**Dependence of the density of MoTe2 (P2_1/m) on biaxial strain in the (001) plane**

We determine the biaxial strain in the (001) plane at which the density of MoTe2 (P2_1/m) reaches 8.015 g/cm³, within 0.020 g/cm³, using PBE+D3(BJ) calculations in VASP. Calculations are available only at 0, +1.5, +3 and +4.5 %.

At +4.5 %, the first calculation yields 7.614 g/cm³. The value so far is too low. Since stretching a crystal usually lowers its density, the next run used +3 %, which gave 7.759 g/cm³. Drawing a straight line through the last two results gives about +0.4 % for the target. At 0 %, the nearest setting available, the result is 8.020 g/cm³. This value falls within the tolerance, and no further runs are needed.

The following table summarizes all runs in the order in which they were carried out.

| strain (%) | density (g/cm³) |
|---|---|
| 4.5 | 7.614 |
| 3 | 7.759 |
| 0 | 8.020 |